# Going through films that contain yttrium for one with the wanted band gap

We want a crystal with a band gap of 1.385 eV, within 0.080 eV, from a list of 11 films that contain yttrium. Method: PBE, program: GPAW, one candidate per run.

Earlier calculations give the mean nearest-neighbour distance for all candidates, collected in this table.

```
candidate,crystal structure,film,mean nearest-neighbour distance (Å)
Y2O3(0001),R-3c,5.1 Å,2.11
LuYAlGe2Sn(100),–,"10 Å, Lu at the surface",2.79
KYC4(010),C2/m,9.7 Å,1.75
YCoCuP2(100),I-4m2,7.7 Å,2.36
YScInN3(010),Imm2,4.7 Å,2.25
Li3YBi2(10-10),P-3m1,8.1 Å,2.87
YAl3N4(010),Cm,6.6 Å,1.89
YAuGe(11-20),P6_3mc,9.0 Å,2.69
YZr2Cu3(110),–,"7 Å, Zr at the surface",2.83
YNi2Si2(100),I4/mmm,7.9 Å,2.40
YN(001),rock salt,9.8 Å,2.35
```

Earlier work on films that contain yttrium suggests a rule of thumb: where the mean nearest-neighbour distance is larger, the band gap is mostly smaller. We follow it here. We started with YZr2Cu3(110). Its band gap comes out at 0.000 eV. Too low, so we chose YScInN3(010), with a smaller mean nearest-neighbour distance of 2.25 Å. It gives 1.356 eV. So this crystal is the one the search was after. Done after two runs.